### Finding the biaxial strain in the (110) plane that gives RbBr (rock salt) a chosen band gap

Using G0W0@PBE in ABINIT, we search for the biaxial strain in the (110) plane at which the band gap of RbBr (rock salt) comes to 6.491 eV, allowing a deviation of 0.007 eV. Before these calculations, we relax the crystal structures with PBE. We can run the calculation only at -1.5, 0, +1.5 and +3 %.

We start the search at 0 %, which gives 6.631 eV.

The result lies above the target. Since a single run does not show the direction, we try +3 % next and obtain 6.494 eV.

Here the result reaches the target of 6.491 eV within the tolerance, and the search ends.